Finding a target formation energy within crystals that contain tantalum

The task is to find, among 14 crystals that contain tantalum, a crystal whose formation energy is −3.0897 eV/atom, within 0.1000 eV/atom. Each candidate is calculated in turn with LDA as implemented in SIESTA. Each candidate's mean atomic mass is available beforehand and is shown below.

| candidate | structure | mean atomic mass (u) |
|---|---|---|
| Ta2Nb3As5 | R-3m | 101.52 |
| HfTa2NbC4 | R3m | 85.17 |
| Ba2YTaF12 | C222 | 48.28 |
| TaNb3Sb2As2 | Pmm2 | 106.63 |
| TaCoIrRu | Pmmm | 133.29 |
| Ti2Ta2CN3 | Cm | 63.96 |
| TaMoSe4 | P2/m | 98.80 |
| Ta2VN3 | P-6m2 | 75.81 |
| TaNbO5 | Amm2 | 50.55 |
| Ta3Nb5 | Pmmm | 125.92 |
| TaMo3Te8 | P-6m2 | 124.13 |
| TaNb3Bi2As2 | Pmm2 | 128.43 |
| Ta3NbO8 | P2/m | 63.65 |
| Ta3CN2 | P-6m2 | 97.15 |

For crystals that contain tantalum, earlier results indicate that the formation energy is mostly higher when the mean atomic mass is higher. The search makes use of this. For Ta3Nb5, the first candidate, the formation energy comes out as −0.0013 eV/atom. The result lies above the target. Moving to a lower mean atomic mass, we calculate Ti2Ta2CN3 (mean atomic mass 63.96 u) and find −1.5761 eV/atom. The value exceeds the target, so we turn to a lower mean atomic mass and calculate TaNbO5 (50.55 u), which yields −3.2129 eV/atom. Because this is too low, the search moves to Ta3NbO8, a crystal with a higher mean atomic mass of 63.65 u. Its result is −3.0391 eV/atom. No further crystals need to be examined, since this one meets the target within the tolerance.